**What biaxial strain in the (001) plane gives Cu2O (Pn-3m) the strain normal to the plane we are after**

Calculations with PBEsol, run in GPAW 26.7.0, are used to find the biaxial strain in the (001) plane that brings the strain normal to the plane of Cu2O (Pn-3m) to −1.1 %, allowing 0.3 % either way. The choice is limited, as the calculations can be carried out only at -1.5, -0.75, +0.75 and +1.5 %.

Starting at −0.75 %, we obtain 1.3 %. At this point the value is too high. It is well established that a crystal that is stretched in a plane usually gets thinner across it, so +0.75 % is the sensible next step. It gives −1.3 %. The result is within the tolerance, so the search finishes after two runs. To hit −1.1 % exactly, interpolation between the runs suggests a setting of about +0.635 %.